The search covers 10 crystals of space group P4/mmm that contain molybdenum, looking for a volume per atom of 15.40 Å³ within 0.09 Å³. I calculated the volume per atom for one candidate at a time, with PBEsol in the unnamed code.

The table below gives the mean atomic mass of each candidate, which was known in advance.

```
candidate  mean atomic mass (u)
MnMo                         75
AlRu3Mo2                     87
WMoO6                        47
Al5RhWMo                     65
WMo3                        118
Ta2NbMo3                    124
RuMo                         99
NbMo5                        95
TiMo7                        90
CoRuMo2                      88
```

Earlier results for crystals of space group P4/mmm that contain molybdenum show that those with a higher mean atomic mass mostly have a larger volume per atom. That gives a sensible way to choose which candidate to try.

Starting with CoRuMo2, the calculated volume per atom is 13.45 Å³.

This is less than the target, which points toward a higher mean atomic mass. Ta2NbMo3, with 124 u, gives 16.30 Å³.

From a linear estimate based on the last two results, a mean atomic mass of about 113 u is needed. Among the remaining crystals WMo3, at 118 u, is nearest to that. It gives 15.42 Å³.

That is close enough to 15.40 Å³, so the search stops with this crystal.